## Screening crystals of space group C2/m by mean nearest-neighbour distance

We look for a crystal with a mean nearest-neighbour distance of 2.69 Å within 0.03 Å among 15 crystals of space group C2/m. Each candidate gets its own PBEsol calculation in VASP. Each candidate comes with a known mean atomic mass, listed below.

| candidate | mean atomic mass (u) |
|---|---|
| Li3Al2As2 | 32.1 |
| VW3Si8 | 68.9 |
| Sr4MnCuO6 | 47.1 |
| LaYSi2O7 | 36.0 |
| Ag5BrCl4 | 76.1 |
| Mg3BiSb | 80.7 |
| TiTaAl6 | 48.8 |
| Li3Mn3SbO8 | 29.0 |
| Cs2PdPt2S4 | 99.0 |
| As4Te3 | 97.5 |
| Co4Ni | 58.9 |
| LiAlCo2O4 | 27.0 |
| MgCuS2 | 38.0 |
| Ti2NbN3 | 38.4 |
| V2Co3Cu3 | 58.7 |

Earlier results on crystals of space group C2/m guide the search. In that group, crystals whose mean atomic mass is higher mostly have a larger mean nearest-neighbour distance.

V2Co3Cu3 comes first. Its mean nearest-neighbour distance is 2.41 Å. We need a higher mean atomic mass and take Mg3BiSb, with 80.7 u. It returns 2.90 Å. A linear estimate from the last two results suggests a mean atomic mass of roughly 71.3 u. The closest remaining candidate is VW3Si8 (68.9 u), which yields 2.57 Å. Fitting a straight line to the last two results places the target at a mean atomic mass of about 73.2 u. Ag5BrCl4, at 76.1 u, is the closest of those left, and its result is 2.70 Å. The result satisfies the target 2.69 Å, so the search ends here. It takes four runs.